### Picking one of the crystals that contain nitrogen by its formation energy

Question: which of 11 crystals that contain nitrogen reaches a formation energy of -1.517 eV/atom, within 0.040 eV/atom? Candidates are taken one by one and calculated with PBEsol in SIESTA 5.4.2.

For each candidate, the volume per atom is already available from earlier work. The table lists them.

```
candidate    structure  volume per atom (Å³)
ScZr3HfAlN2       P3m1                 16.85
Zr2Nb2C3N         R-3m                 11.75
MgScNO          P4/mmm                 10.55
HfCrN2          P4/mmm                 10.36
Al7GaN8           Pmm2                 10.66
TiNbN2          P4/mmm                 10.04
AlGaInN3          P3m1                 12.56
Ta3WN2            Imm2                 12.72
NbMoN2           P-3m1                 10.24
RbScFeN2         P-4m2                 18.54
BaSrHN              Cm                 20.59
```

To choose among the candidates, we use what earlier results show for crystals that contain nitrogen: a larger volume per atom mostly comes with a higher formation energy.

We start with TiNbN2. Its formation energy comes out as -1.788 eV/atom. Since the value lies below the target, we take Zr2Nb2C3N, whose volume per atom is larger at 11.75 Å³. Its result is -1.011 eV/atom. A linear estimate through the last two points gives a volume per atom of about 10.64 Å³. The remaining crystal closest to that is Al7GaN8, at 10.66 Å³. It comes out at -1.510 eV/atom. Since this lies within the tolerance, the search ends with this crystal.